# A search of crystals that contain caesium for a given effective hole mass

The question to be answered is which of 14 crystals that contain caesium has an effective hole mass of 0.302 mₑ, within 0.060 mₑ. The effective hole mass is calculated for one candidate at a time with PBE in CP2K 2026.2. Prior to these calculations, each crystal structure was relaxed with PBEsol. For each candidate, the band gap has been calculated previously. These values are collected in the table.

| candidate | band gap (eV) |
|---|---|
| Cs4Sn3PbF12 (Im-3m) | 1.65 |
| Cs2GePbI4Br2 (I4/mmm) | 0.54 |
| Cs2HgO2 (I4/mmm) | 2.22 |
| Cs4SnPb3F12 (Im-3m) | 2.19 |
| Cs3Sb (Fm-3m) | 0.97 |
| CsTlGe2Cl6 (P4/mmm) | 0.61 |
| CsRbPb2Br6 (P4/mmm) | 1.67 |
| Cs3Bi7Se12 (Cm) | 0.60 |
| CsLiTaNbO6 (R3m) | 2.57 |
| Cs2Pt3Se2S2 (Fmm2) | 1.40 |
| Cs4MnAs2Cl12 (R-3m) | 1.81 |
| CsLiTa2O6 (Pmm2) | 2.83 |
| CsLiSnN2 (P-4m2) | 0.56 |
| Cs2Pb2Br3Cl3 (Pmmm) | 1.45 |

Earlier results for crystals that contain caesium show that those with a larger band gap mostly have a larger effective hole mass. This is used to guide the choice of the next candidate. A first calculation is made for CsRbPb2Br6, giving 0.153 mₑ. This is too low, so a crystal with a larger band gap is taken next: Cs4SnPb3F12, whose band gap is 2.19 eV. It gives 0.296 mₑ. This crystal is therefore the one sought, and the search is ended.